Strain along [001] under uniaxial stress as a control on the band gap of LiBiTeSe (Pmn2_1)

The task was to find the strain along [001] under uniaxial stress that brought the band gap of LiBiTeSe (Pmn2_1) to 0.808 eV, within 0.010 eV. Calculations were done with optB88-vdW in CP2K. Structural relaxation had been done separately, with PBEsol. The available runs covered 0, +1, +2 and +3 % and no other settings.

We started at 0 %, which gave 0.704 eV. Because the first run, at an extreme setting, already gave a value that was too low, the search could only move in one direction. +2 % came next and gave 0.904 eV.

From a straight line through the last two points, the target lay at about +1.0 %. The run at +1 %, the nearest setting, gave 0.808 eV. This met the target of 0.808 eV within the tolerance after three runs in total.